The density is to be calculated, candidate by candidate, for 13 crystals of space group P-6m2 until one matches 13.8 g/cm³ within 0.4 g/cm³. All runs use PBEsol in VASP.

Known values of mean atomic mass for the candidates are as follows.

| candidate | mean atomic mass (u) |
|---|---|
| FeNiPt2 | 126.17 |
| MnMo3P4 | 58.34 |
| InAgSn2 | 115.03 |
| GaIr2Sb | 143.98 |
| V3Te2Se | 81.17 |
| SnBiF | 115.56 |
| HfNbNi6 | 77.94 |
| Li2NF | 11.72 |
| Fe2GeSn | 75.76 |
| Ti2SiGe | 49.11 |
| Ta2NbCN2 | 82.47 |
| Ti6VSiC4 | 34.52 |
| SrPdPt4 | 162.39 |

For crystals of space group P-6m2, a higher density has mostly been found together with a higher mean atomic mass, and the selection relies on this. We start with InAgSn2, which gives 7.5 g/cm³. The value is too low. Next comes SrPdPt4, with a higher mean atomic mass of 162.39 u, giving 14.8 g/cm³. A linear estimate from the last two results places the target near a mean atomic mass of 155.90 u. The closest remaining candidate, GaIr2Sb at 143.98 u, yields 13.5 g/cm³. With the target of 13.8 g/cm³ met, this crystal is the one sought, found after three runs.